This section seeks the shear strain between [110] and [001] at which TaNbCo6 (P4/mmm) attains a mean nearest-neighbour distance of 2.560 Å, to within 0.001 Å, using PBE as implemented in VASP. Calculations are available only at 0, +0.75, +1.5 and +2.25 %, so the answer can be given only in terms of these settings.

The first run, at 0 %, gives 2.567 Å. The opening run used a setting at the limit of the range, and its value turned out to be too high. This left only one side of the range open, so the search moved on to +0.75 %, where the value was 2.560 Å. The result is thus within the tolerance, which concludes the search after two runs.